Among 9 crystals of three elements, a crystal is sought whose maximum zone-centre phonon frequency without LO shift is 195.98 cm⁻¹ ± 30.00 cm⁻¹. Candidates are calculated one by one with rev-vdW-DF2 in VASP.

Known volume per atom of the candidates (earlier calculations):

| candidate | volume per atom (Å³) |
|---|---|
| NbSiC2 (R3m) | 12.72 |
| Ga2SeS (R3m) | 23.27 |
| Bi2Te2Se (R3m) | 32.64 |
| B6PN5 (P-6m2) | 10.24 |
| Cd2PI (P3m1) | 31.91 |
| CdPb2Cl6 (P3m1) | 28.59 |
| WSnS4 (P-6m2) | 20.06 |
| CdPb2Br6 (P3m1) | 32.98 |
| ZnSnO2 (P2_1/m) | 15.40 |

For crystals of three elements, earlier results indicate that the maximum zone-centre phonon frequency without LO shift is mostly lower where the volume per atom is larger. The search uses this as a guide.

Run 1: ZnSnO2, 564.86 cm⁻¹. The result exceeds the target. The next candidate has a larger volume per atom: Ga2SeS (23.27 Å³), giving 326.78 cm⁻¹. A straight line through the last two results puts the target at a volume per atom of about 27.59 Å³. Of the crystals left, CdPb2Cl6 comes nearest, with 28.59 Å³, and gives 213.98 cm⁻¹. This crystal is the one sought, and the search ends after three runs.